### Which biaxial strain in its plane brings the mean nearest-neighbour distance of GaTe (single layer) to a set value

The task is to find the biaxial strain in its plane at which the mean nearest-neighbour distance of GaTe (single layer) reaches 2.610 Å, within 0.002 Å. We answer it with MACE-MPA-0 calculations in MACE. Here the available settings are -2.4, -1.2, 0, +1.2 and +2.4 %, and results exist for no others.

Starting at 0 %, the result is 2.591 Å. As the value we have is too low, we use the fact that stretching a crystal usually moves its atoms apart to decide where to go next. This points to +1.2 %, for which the calculation gives 2.601 Å.

The linear estimate from the last two runs is about +2.3 %, so the next run is at the nearest available setting, +2.4 %. It gives 2.610 Å. This is within the tolerance, so the search ends here after three runs.

The table below lists every run described above, in the order in which it was carried out.

<table>
<tr><th>strain (%)</th><th>mean nearest-neighbour distance (Å)</th></tr>
<tr><td>0</td><td>2.591</td></tr>
<tr><td>1.2</td><td>2.601</td></tr>
<tr><td>2.4</td><td>2.610</td></tr>
</table>